This search looks for the thickness of a film with (10-10) faces that brings the minimum direct gap of InAs (wurtzite) to 0.9 eV (tolerance 0.1 eV). Calculations use RPBE in PySCF. Before these calculations, all structures had been relaxed with PBE. The available settings are limited to 3.8, 7.5, 11.3 and 15.1 Å, and the answer must be sought among these.

Starting point 11.3 Å, result 0.6 eV. That falls short, but one run isn't enough to pick a direction. At 7.5 Å we get 0.9 eV. That matches 0.9 eV within the tolerance. Search finished.